We look for the thickness of a film with (11-20) faces that brings the band gap of Zn2SeS (P3m1) to 2.86 eV, allowing a deviation of 0.02 eV. Each run uses BLYP+D3 in SIESTA 5.4.2. Before these calculations, the structures had been relaxed with LDA. The available settings are 3.8, 5.8, 7.7 and 9.6 Å, and no other values can be run.

We start at 9.6 Å. The result is 2.69 eV.

Next comes 5.8 Å, which gives 2.90 eV. It is chosen because the first run, made at the extreme setting, gave a value that was too low, so only settings on the opposite side are left to try.

The target is bracketed by the runs at 5.8 Å and 9.6 Å. We therefore calculate at 7.7 Å, between these settings, and get 2.85 eV.

This is within the tolerance of the target, so the search ends here.